## Screening crystals of three elements for a given mean nearest-neighbour distance

Using PBEsol in the unnamed code, I calculate the mean nearest-neighbour distance of one candidate at a time, looking among 11 crystals of three elements for a value of 2.585 Å within 0.020 Å. Below, I list the known mean atomic mass of every candidate.

| candidate | structure | mean atomic mass (u) |
|---|---|---|
| LiPbP | P4_2/mmc | 82 |
| Al3Ga2As5 | C2 | 60 |
| LaGa2N3 | P-3m1 | 53 |
| CoNiSi4 | C2/m | 38 |
| Ti6Ga2B | P-62m | 49 |
| ScAuO2 | P6_3/mmc | 68 |
| Ta2Al3Co | R-3m | 84 |
| YRu2Ge2 | I4/mmm | 87 |
| TiNbPd14 | Cmmm | 102 |
| GeSnO4 | P-42_1m | 43 |
| Cd4SeS3 | Pm | 78 |

Earlier results for crystals of three elements show that those with a higher mean atomic mass mostly have a larger mean nearest-neighbour distance. I use this to guide the choice.

Starting with ScAuO2, I obtain 2.048 Å. That is too low, so I turn to a crystal with a higher mean atomic mass: TiNbPd14, at 102 u. It gives 2.717 Å. Above the target, so the next candidate should have a lower mean atomic mass. YRu2Ge2, at 87 u, gives 2.575 Å. The search ends with YRu2Ge2, at 2.575 Å, after three runs.